The aim here is to find the biaxial strain in the (0001) plane at which GeSn (R3m) has a strain normal to the plane of -1.114 %, within 0.100 %. The strain normal to the plane was calculated with MACE-MPA-0 in MACE. The setting can take only the values -1.6, -0.8, +0.8 and +1.6 %, and no other values were available for the calculations.

Starting at -1.6 %, we obtain 1.238 %. Our value is too high. We know that a crystal that is stretched in a plane usually gets thinner across it, so the next setting to try is +0.8 %, and it yields -0.591 %. A straight line through the last two runs reaches the target at about +1.49 %. The nearest available setting is +1.6 %, which gives -1.175 %. That result lies within the tolerance, so the search stops after three runs.